This section determines, by PBE calculations in VASP, the strain along [100] under uniaxial stress that brings the density of Zr2TaNb2N5 (Imm2) to 9.041 g/cm³ within 0.007 g/cm³. The set of permitted settings is restricted to 0, +1, +2 and +3 %.

At 0 % the calculation yields 9.093 g/cm³. It is known that stretching a crystal usually lowers its density. With the present value too high, the next run uses +1 % and gives 9.062 g/cm³. A straight line through the last two runs reaches the target at about +1.7 %. The nearest available setting is +2 %, which gives 9.028 g/cm³. None of the available settings gives a result within the tolerance of the target value. The results for +1 % and +2 %, which are neighbours, enclose 9.041 g/cm³. The closer one belongs to +2 % and amounts to 9.028 g/cm³. Linear interpolation places the target at about +1.6 %.